The task is to find which of 10 crystals that contain cobalt has a density of states near the Fermi level of 0.889 states/eV per atom, within 0.030 states/eV per atom. For this, the density of states near the Fermi level of one candidate after another is calculated with PBE, using FLEUR. The crystal structures used here had been relaxed beforehand with a different method, LDA. For all candidates, the mean atomic mass is known in advance. It is given in the table below.

| candidate | mean atomic mass (u) |
|---|---|
| CoRhRu2 (P2/m) | 91.0 |
| Fe4Co3Pd (Im-3m) | 63.3 |
| CoNiRuSi6 (Imm2) | 43.0 |
| Co2Ni2Cu (R3m) | 59.8 |
| CoNiPt2Si2 (R-3m) | 94.0 |
| FeCo2Si (Heusler) | 50.4 |
| CoNiRuSi6 (P3m1) | 43.0 |
| VCo2Si (Heusler) | 49.2 |
| Co3Cu2 (Immm) | 60.8 |
| Mn2CoPd (Pmmm) | 68.8 |

For crystals that contain cobalt, the mean atomic mass and the density of states near the Fermi level have mostly risen together in earlier results: a higher mean atomic mass went with a higher density of states near the Fermi level. The next candidate is chosen on this basis. First, CoNiRuSi6 (P3m1) is calculated, and a value of 0.330 states/eV per atom is found. A higher mean atomic mass should bring the value up, so Mn2CoPd is chosen, with 68.8 u. Its result is 1.463 states/eV per atom. From the last two results, a straight line suggests a mean atomic mass of about 55.7 u. The candidate closest to this is Co2Ni2Cu, with 59.8 u, and a value of 1.018 states/eV per atom is found. A lower mean atomic mass should bring the value down, so FeCo2Si is chosen, with 50.4 u. Its result is 0.869 states/eV per atom. The target, 0.889 states/eV per atom, is met within the tolerance, so the search ends with this crystal after four runs.